## Worked exercise: searching single layers for a given electron affinity

There are 10 candidates, all of them single layers. We want one with an electron affinity of 3.80 eV, accurate to 0.08 eV. The calculations use PBE, run in GPAW. The geometries used here come from an earlier relaxation with rev-vdW-DF2. For each candidate, the band gap is known from earlier work. We list them here.

| candidate | band gap (eV) |
|---|---|
| CoCl2 | 0.31 |
| WS2 | 1.94 |
| WMoTe4 | 1.11 |
| TiGeO3 | 1.77 |
| BN | 4.59 |
| SnSb2Te4 | 0.65 |
| PbIF | 2.37 |
| PbSb2Te4 | 0.83 |
| TiNiCl6 | 1.34 |
| MnGeP2Se6 | 0.68 |

For single layers, earlier results link the band gap to the electron affinity. A larger band gap mostly comes with a smaller electron affinity. The search follows this trend.

The first candidate is BN. Its electron affinity comes out as 1.16 eV. That value is too low. A smaller band gap should help, so we try WS2 (1.94 eV). The result is 3.75 eV. The crystal WS2 satisfies the target of 3.80 eV with 3.75 eV. The search used two runs.